Among 8 crystals of space group Pma2, we look for a minimum direct gap of 1.346 eV within 0.030 eV, computing each candidate with PBEsol in VASP. The mean atomic mass is already known for every candidate. The table lists it:

| candidate | mean atomic mass (u) |
|---|---|
| LiAgH2O2 | 24.80 |
| BaPbO2 | 94.13 |
| CuBiO2 | 76.13 |
| La2CuAuSe4 | 106.78 |
| NaAgH2O2 | 27.48 |
| Na2TeO3 | 36.93 |
| SrPbO2 | 81.70 |
| KAgH2O2 | 30.16 |

Among crystals of space group Pma2, a higher mean atomic mass has mostly gone together with a smaller minimum direct gap in earlier results, and the search makes use of this.

The first candidate is SrPbO2, and its minimum direct gap comes out as 1.143 eV. Since the result is too low, we go to a lower mean atomic mass: CuBiO2, at 76.13 u, gives 1.073 eV. With CuBiO2 we move away from the target despite its mean atomic mass. We keep searching. Since the result is too low, we go to a lower mean atomic mass: KAgH2O2, at 30.16 u, gives 1.341 eV. With its value inside the tolerance around the target of 1.346 eV, this crystal completes the search after three runs.